## Fe3Co (P4/mmm): finding the biaxial strain in the (001) plane that gives the wanted volume per atom

Target: a volume per atom of 11.534 Å³ for Fe3Co (P4/mmm), within 0.010 Å³. To get there, the biaxial strain in the (001) plane is changed and each run is calculated in LAMMPS with EAM. Calculations are limited to -1.5, -0.75, 0, +0.75 and +1.5 %.

Starting at +0.75 %, the calculation gives 11.593 Å³.

Current value too high. As stretching a crystal usually gives it more volume, -0.75 % is the setting to try now. It gives 11.483 Å³.

Drawing a straight line through the two latest results points to roughly -0.05 %. At 0 %, the nearest setting, the value is 11.540 Å³.

Done after three runs. The setting 0 % gives 11.540 Å³.